This page records a search among 12 crystals of three elements for a minimum direct gap of 0.37 eV (tolerance 0.09 eV). Each candidate was calculated individually with r2SCAN as implemented in VASP 6.6.1. The crystal structures used here had previously been relaxed with PBE+D3(BJ).

The table below lists the mean atomic mass of each candidate, which is already known.

| candidate | structure | mean atomic mass (u) |
|---|---|---|
| B2PN | C2/m | 17 |
| ZrAsBr | P3m1 | 82 |
| ZrHfCl8 | P2 | 55 |
| Ga2TeSe | P-6m2 | 87 |
| ZrSeS | P2_1/m | 67 |
| Al4Se3S3 | P2/m | 44 |
| SnPbP2 | P3m1 | 97 |
| Bi2Te2S | R-3m | 141 |
| YAlO3 | R3m | 33 |
| Mo2SeS3 | R3m | 61 |
| SbAsSe3 | R3m | 87 |
| CuSbSe2 | Pnma | 86 |

For crystals of three elements, earlier results indicate that the minimum direct gap is mostly smaller where the mean atomic mass is higher. The choice of candidates follows this tendency.

A first calculation on ZrAsBr yields 1.86 eV. To lower the result, a candidate with a higher mean atomic mass is needed. Bi2Te2S, at 141 u, gives 0.32 eV. This crystal meets the target within the tolerance and is the one sought.